The task is to find the isotropic strain at which CdSe (wurtzite) has a volume per atom of 26.61 Å³. A result within 0.10 Å³ counts. We use PBEsol in the unnamed plane-wave code. We can only run the calculation at a fixed set of settings. These are -3, -2.4, -1.8, -1.2, -0.6 and 0 %.

We start at 0 %. The result is 28.13 Å³. So far the value is too high. Since a stretched lattice has more volume per atom, the search moves to -1.2 %. That run gives 27.13 Å³. Fit a straight line to the last two points. The target falls at roughly -1.82 %. So we run at -1.8 %, the nearest setting. We get 26.64 Å³. This is close enough to the target of 26.61 Å³. We stop here.